At which biaxial strain in the (001) plane does Ag2GePbTe4 (Ama2) have an effective electron mass of 0.66 mₑ, within 0.01 mₑ? Calculations with optB88-vdW in VASP provide the answer. The geometries entering these calculations come from an earlier relaxation with r2SCAN. Runs exist for -2.4, -1.6, -0.8 and 0 % and for no other settings, so the question has to be answered on this grid.

The search begins at 0 %, where the value is 0.61 mₑ. Since the first run, made at the end of the range, gave a value that was too low, every setting that could raise it lies on the same side. We take −1.6 % next and find 0.73 mₑ. Drawing a straight line through the last two results, we expect the target near −0.67 %. We run the closest available setting, −0.8 %, and obtain 0.67 mₑ. With this value inside the tolerance, the search is complete after three runs.